## Locating a target volume per atom within crystals of space group Cmcm

Among 15 crystals of space group Cmcm, a crystal with a volume per atom of 24.619 Å³ (tolerance 0.700 Å³) is sought. Each candidate is calculated separately with SevenNet-l3i5 in SevenNet. The mean atomic mass of each candidate is already known and is listed below.

| candidate | mean atomic mass (u) |
|---|---|
| FeSb | 88.8 |
| MnSO4 | 25.2 |
| TiCo2Mo2Si3 | 55.2 |
| MgSeO4 | 27.9 |
| ZrSi2 | 49.1 |
| Co2Mo3Si3 | 61.2 |
| K2AgAs | 65.2 |
| TaSbSe5 | 99.7 |
| CaTi2O5 | 27.0 |
| SrCuBiO3 | 68.0 |
| TiSi2 | 34.7 |
| Re3B | 142.4 |
| ZnSn2O5 | 47.8 |
| Al2SiO5 | 20.3 |
| YAlGa | 61.9 |

Among crystals of space group Cmcm, a higher mean atomic mass has mostly gone with a larger volume per atom in earlier results. The next candidate is chosen on this basis.

The search begins with TaSbSe5, which gives 44.155 Å³. Since the value exceeds the target, the search moves to a lower mean atomic mass. MnSO4, at 25.2 u, gives 12.684 Å³. From a linear estimate, the target corresponds to a mean atomic mass near 53.5 u. TiCo2Mo2Si3, with 55.2 u, is the nearest remaining choice and gives 13.334 Å³. The value is too low. FeSb, with its higher mean atomic mass of 88.8 u, is calculated next and yields 17.480 Å³. Search terminated without result. From the results so far and the search rule, the sought crystal should have a mean atomic mass between 88.8 u and 99.7 u. None of the untried candidates falls in this interval. Closest value obtained: 17.480 Å³, for FeSb.